# Reaching a wanted in-plane stress in HfTiSi2 (P2_1/m): a scan of the biaxial strain in the (001) plane

The question here is which biaxial strain in the (001) plane brings the in-plane stress of HfTiSi2 (P2_1/m) to -1.66 GPa within 0.20 GPa. It is answered with CHGNet 0.3.0 calculations in the chgnet package. At settings other than -1.6, -0.8, +0.8 and +1.6 %, no runs could be done.

We start at +0.8 %, which gives 1.09 GPa. Up to this point the value was too high. It is known that more stretching needs more tensile stress, so the search moved to -1.6 % and obtained -2.27 GPa.

The last two runs give a linear estimate of about -1.16 %. The nearest setting to this is -0.8 %, where the result is -1.14 GPa. Both -1.6 % and -0.8 % miss the target of -1.66 GPa, one from above and one from below, and no setting lies between them. The closer one is -0.8 %, which gave -1.14 GPa. Drawing a straight line between the two results gives about -1.17 % for the target.